The strain along [110] under uniaxial stress at which MnGa4FeO8 (F-43m) reaches a chosen volume per atom

The task is to find the strain along [110] under uniaxial stress at which MnGa4FeO8 (F-43m) has a volume per atom of 11.201 Å³, to within 0.008 Å³. The volume per atom is calculated with PET-OMat-S in UPET. We are restricted to runs at -3.6, -2.4, -1.2 and 0 %.

At -3.6 %, the first calculation gives 11.045 Å³.
The value so far is too low. Since stretching a crystal usually gives it more volume, the next setting to try is -2.4 %, which gives 11.103 Å³.
A straight line through the last two runs reaches the target at about -0.4 %. The nearest available setting is 0 %, which gives 11.199 Å³.
That result is close enough to 11.201 Å³, and the search stops after three runs.